A target band gap among crystals of four elements

Which of 13 crystals of four elements has a band gap of 3.18 eV, within 0.20 eV? We answer this one candidate at a time. Each calculation uses PBE in VASP 6.6.1.

From earlier calculations we have the following mean nearest-neighbour distances.

```
candidate          mean nearest-neighbour distance (Å)
Ca2LaTaO6 (I4/m)                                 2.137
Li2NbPO6 (R3)                                    1.820
Ga4BSb3As2 (R3m)                                 2.448
Ni4Pt4Si7Ge (Pm)                                 2.353
HfCrWC3 (P3m1)                                   2.164
HfAg2PbSe4 (I-4)                                 2.631
Sc3FeBC3 (Cm)                                    1.883
AlIn3AsP3 (Pm)                                   2.491
Hf2SiGeO8 (P-4m2)                                1.731
Na2Tl2PBr (P4mm)                                 2.913
TiZn2GeO6 (R3)                                   1.922
La2AlGaO6 (C2/m)                                 2.029
BaHfSb2S2 (P4mm)                                 2.805
```

The choice rests on earlier results for crystals of four elements. There, a larger mean nearest-neighbour distance mostly comes with a smaller band gap.

We start with Na2Tl2PBr. The result is 0.27 eV. This is too low. So a crystal with a smaller mean nearest-neighbour distance comes next. That is Ni4Pt4Si7Ge, with a mean nearest-neighbour distance of 2.353 Å. It gives 0.00 eV. Ni4Pt4Si7Ge did not behave as expected. Its value moved away from the target. The mean nearest-neighbour distance alone does not decide the result. We continue. To raise the value, the next candidate is Hf2SiGeO8, with a smaller mean nearest-neighbour distance, namely 1.731 Å. Its result is 4.51 eV. A linear estimate asks for a mean nearest-neighbour distance of about 1.914 Å. Of the remaining crystals, TiZn2GeO6 is nearest, with 1.922 Å. This gives 2.64 eV. The last two results define a straight line. It reaches the target at a mean nearest-neighbour distance of roughly 1.867 Å. The nearest candidate left is Sc3FeBC3, at 1.883 Å, which gives 0.00 eV. Sc3FeBC3 breaks the rule of thumb. Its result moved away from the target. The mean nearest-neighbour distance does not settle the matter alone. We keep searching. Being below the target, this points to a smaller mean nearest-neighbour distance, so we try Li2NbPO6 at 1.820 Å. It yields 3.15 eV. This crystal meets the target of 3.18 eV. The search stops here.